The goal is an in-plane Young's modulus of 84.1 N/m, within 3.0 N/m, among 9 single layers. Each candidate is calculated in turn, using PBEsol in VASP. Known values of the mean nearest-neighbour distance, taken from earlier calculations, are given for all candidates in the table.

<table>
<tr><th>candidate</th><th>mean nearest-neighbour distance (Å)</th></tr>
<tr><td>ZnIn2O4</td><td>2.04</td></tr>
<tr><td>ZnAl2O4</td><td>1.80</td></tr>
<tr><td>PtSe2</td><td>2.50</td></tr>
<tr><td>TaSbC2</td><td>2.09</td></tr>
<tr><td>Hf3Se2S4</td><td>2.55</td></tr>
<tr><td>CrGaS2Br2</td><td>2.43</td></tr>
<tr><td>PtTe2</td><td>2.67</td></tr>
<tr><td>NbSbC2</td><td>2.09</td></tr>
<tr><td>PtS2</td><td>2.37</td></tr>
</table>

Earlier results for single layers show that those with a larger mean nearest-neighbour distance mostly have a lower in-plane Young's modulus. This guides the choice of candidates.

Starting from TaSbC2, the calculated in-plane Young's modulus is 138.9 N/m. The value lies above the target. Next is PtTe2, whose mean nearest-neighbour distance of 2.67 Å is larger, and it gives 63.1 N/m. A linear estimate based on the last two results gives a mean nearest-neighbour distance of about 2.51 Å. Of the remaining crystals, PtSe2 is closest at 2.50 Å, and its result is 68.5 N/m. Since the result falls short, the next pick has a smaller mean nearest-neighbour distance: PtS2 at 2.37 Å, yielding 82.8 N/m. With 82.8 N/m, PtS2 reaches the target of 84.1 N/m. This took four runs.